Progress report: strain along [010] under uniaxial stress and the density of Zr3HfSe6S2 (Pm)

The question for Zr3HfSe6S2 (Pm) is at which strain along [010] under uniaxial stress its density reaches 5.83 g/cm³, within 0.01 g/cm³. I am answering it with PBE+D3(BJ) calculations in VASP 6.6.1. I have set up calculations at -3, -1.5, 0, +1.5 and +3 % only. Settings between these values are not possible.

I started at 0 %, which gives 5.77 g/cm³.

The value so far was too low. Since stretching a crystal usually lowers its density, I moved to -3 %, on the side this points to, and obtained 5.89 g/cm³.

Fitting a line to the last two runs puts the target at about -1.5 %, so I went to -1.5 % as the nearest setting. It gives 5.83 g/cm³.

Since this is within the tolerance, no further runs were needed.